At which biaxial strain in the (111) plane does the mean nearest-neighbour distance of Hf3TiN4 (Pm-3m) come to 2.2358 Å, within 0.0010 Å? The question is addressed by calculations with PBEsol, carried out in VASP. Because the runs were restricted to -1, 0, +1 and +2 %, intermediate settings are not considered here.

At 0 %, the initial calculation yields 2.2178 Å.

As the result is too low and stretching a crystal usually moves its atoms apart, the search moves to +1 %. That run gives 2.2262 Å.

A straight line through the last two runs reaches the target at about +2.1 %. The nearest available setting is +2 %, which gives 2.2354 Å.

That value is acceptable, and the search is complete.